### Reaching a chosen surface energy in FeNi (Pmma) by adjusting thickness of a film with (001) faces

The question here concerns FeNi (Pmma): what thickness of a film with (001) faces brings its surface energy to 1.976 J/m², give or take 0.020 J/m²? Calculations with MACE-MPA-0, carried out in MACE 0.3.16, provide the answer. In answering it, we can draw only on calculations at 4.3, 8.6, 12.9 and 17.2 Å, the settings at which runs are possible.

A first calculation at 8.6 Å returns 2.372 J/m². Because the value exceeds the target and one point alone does not reveal the trend, we add a run at 4.3 Å, which yields 1.976 J/m². That is within the tolerance around the target of 1.976 J/m², which brings the search to an end.